The volume per atom of GaAs (zinc blende) should come to 22.44 Å³, within 0.02 Å³. The strain along [001] under uniaxial stress that achieves this is sought with Tersoff in LAMMPS 22 Jul 2025. The available settings are -1.5, 0, +1.5 and +3 %, and nothing in between can be run.

At 0 %, the first result is 22.58 Å³.

The value so far is too high. Since stretching a crystal usually gives it more volume, the next setting is -1.5 %. It gives 22.43 Å³.

Close enough to 22.44 Å³. The search stops after two runs.